Which of 13 films that contain bismuth gives an ionisation energy of 6.4 eV? We accept results within 0.1 eV. Calculations use r2SCAN in the unnamed plane-wave code, one candidate at a time. We already have band gaps for all candidates from earlier calculations. They are listed below.

| candidate | crystal structure | film | band gap (eV) |
|---|---|---|---|
| Sr2ScBiO6(11-20) | R-3 | 5.8 Å | 1.829 |
| GaBi(110) | zinc blende | 9.0 Å | 0.280 |
| NaBiS2(11-20) | R-3m | 8.1 Å | 2.177 |
| Na3Bi(110) | Fm-3m | 16.1 Å | 0.163 |
| BiSb2I2Br(100) | P2_1 | 8.7 Å | 1.307 |
| K2ZnCdBi2(11-20) | P-6m2 | 9.6 Å | 0.869 |
| SrBi2O6(11-20) | P-31m | 8.4 Å | 1.248 |
| Li9Bi2Sb(001) | Immm | 14.0 Å | 1.163 |
| LaBiTeO2(100) | I4mm | 8.1 Å | 1.822 |
| SrBiClO2(100) | Cmcm | 5.7 Å | 2.859 |
| Bi2SO2(100) | Pnnm | 7.6 Å | 1.983 |
| KBiS2(10-10) | R-3m | 7.2 Å | 0.322 |
| Ba2FeBiO6(110) | Fm-3m | 5.8 Å | 1.207 |

In earlier results for films that contain bismuth, candidates whose band gap is larger mostly have an ionisation energy that is higher. We rely on this when choosing. We start with BiSb2I2Br(100). The result is 5.5 eV. Since the value is too low, we look for a larger band gap. Bi2SO2(100) has 1.983 eV. It gives 5.1 eV. Against expectation, Bi2SO2(100) lands further from the target. Other factors besides the band gap play a role. Since the value is too low, we look for a larger band gap. SrBiClO2(100) has 2.859 eV. It gives 6.4 eV. The result is close enough to the target. So this crystal is the one we wanted.